A search is made among 15 crystals that contain boron for an elastic constant C44 of 23 GPa, within 3 GPa. One candidate at a time is calculated, with PET-OMAD-S in UPET 0.3.1. Known volume per atom of the candidates, from previous calculations:

```
candidate	volume per atom (Å³)
GaIn2BAs4 (I-4)	22.35
AlInB2N4 (P3m1)	9.23
InB3N4 (P-43m)	7.99
MgNi3B (Pm-3m)	11.15
Ga3B2Sb2P3 (R3m)	19.16
Ga3InB2P6 (P3m1)	17.80
InB2N3 (P3m1)	8.70
In4BSb4As (R-3m)	23.92
BPSe4 (I-4)	22.16
AlB3As2P2 (R3m)	14.62
Al2InB3N6 (P3m1)	8.86
Cd3Sn3B2C2 (P-6m2)	17.49
ScRh3B (Pm-3m)	13.46
LuNi2B2C (I4/mmm)	10.27
InBSb2 (P3m1)	25.04
```

The choice was guided by earlier results for crystals that contain boron: where the volume per atom is larger, the elastic constant C44 is mostly lower. GaIn2BAs4 is calculated first. Its elastic constant C44 comes out as 47 GPa. Above target, so the next candidate has a larger volume per atom: InBSb2 at 25.04 Å³, giving 24 GPa. The crystal sought has been found.